Using UPET at the PET-MAD-S 1.6 level, we search for the biaxial strain in the (001) plane that brings the lattice thermal conductivity at 300 K of Mg3BN3 (P4/mmm) to 21.8 W/(m K) within 0.3 W/(m K). Runs are available at -3, -2, -1 and 0 % and at no intermediate values.

Initially, at −1 %, the value is 19.4 W/(m K). Below target after one run, the search continues at −3 %, with a result of 23.2 W/(m K).

Following a straight line through the latest pair of runs points to roughly −2.3 %. The calculation at −2 % returns 21.7 W/(m K). Agreement with the target of 21.8 W/(m K) is within the tolerance, which concludes the search after three runs.